To find the biaxial strain in the (100) plane that brings the band gap of Ge2SiN4 (I-42d) to 3.683 eV (within 0.008 eV), I ran a series of LAK calculations with VASP 6.6.1. Before these calculations, the structures had been relaxed with a different method, r2SCAN. The choice is limited to -2.25, -1.5, -0.75 and 0 %, so any answer has to be one of those.

A first calculation at 0 % comes out at 3.612 eV. Too low on the first try, and that try was already at one end of the range. So the remaining candidates all lie on one side, and the next run uses −1.5 %, giving 3.707 eV. The results at −1.5 % and 0 % fall on either side of the target. A run at −0.75 %, between the two, gives 3.666 eV. Neither −1.5 % nor −0.75 % is within the tolerance, although the target of 3.683 eV sits between their results and no setting lies between them. The closest result belongs to −0.75 %: 3.666 eV. A linear estimate places the target at about −1.06 %.

The table below lists every run from above in the order it was carried out.

| strain (%) | band gap (eV) |
|---|---|
| 0 | 3.612 |
| −1.5 | 3.707 |
| −0.75 | 3.666 |